We are looking among 8 crystals of space group P4mm for one with a maximum zone-centre phonon frequency without LO shift of 399.38 cm⁻¹, to within 7.00 cm⁻¹. Each candidate is calculated separately with PET-OMat-S in UPET.

Earlier calculations give the mean nearest-neighbour distance for each candidate, as listed below.

| candidate | mean nearest-neighbour distance (Å) |
|---|---|
| Al3CoNiIr | 2.510 |
| CoNi2Cu4Pt | 2.471 |
| Fe2Co3Pt3 | 2.542 |
| CoNiPdPt | 2.636 |
| Ni2Pd2SiGe | 2.366 |
| MnFe6CoPt2 | 2.513 |
| NiBiO3 | 2.031 |
| ZrInCoAu | 2.794 |

Among crystals of space group P4mm, a larger mean nearest-neighbour distance mostly goes with a lower maximum zone-centre phonon frequency without LO shift, according to earlier results. This tells us where to look first. First up is ZrInCoAu, with a result of 186.63 cm⁻¹. Below target, so we go to CoNi2Cu4Pt, whose mean nearest-neighbour distance is smaller at 2.471 Å. Result: 262.26 cm⁻¹. Too low. The next candidate is Ni2Pd2SiGe, with a smaller mean nearest-neighbour distance of 2.366 Å, and it gives 401.24 cm⁻¹. That is within the tolerance, so this is the crystal we were looking for.